# Tuning the mean nearest-neighbour distance of ZrSeS (single layer) by changing the biaxial strain in its plane

In this example we wanted to know at which biaxial strain in its plane the mean nearest-neighbour distance of ZrSeS (single layer) reached 2.6416 Å, within 0.0010 Å. We answered this with optB88-vdW calculations in VASP. We restricted ourselves to 0, +1, +2 and +3 %, because no calculations could be carried out at any other setting.

The first run, at 0 %, gave 2.6166 Å. We were too low at this stage. Since stretching a crystal usually moves its atoms apart, we moved to +2 %, on the side that should correct this. That run gave 2.6328 Å.

A straight line through the last two runs reached the target at about +3.1 %. The nearest setting available was +3 %, which gave 2.6410 Å. This was within the tolerance, so the search stopped here.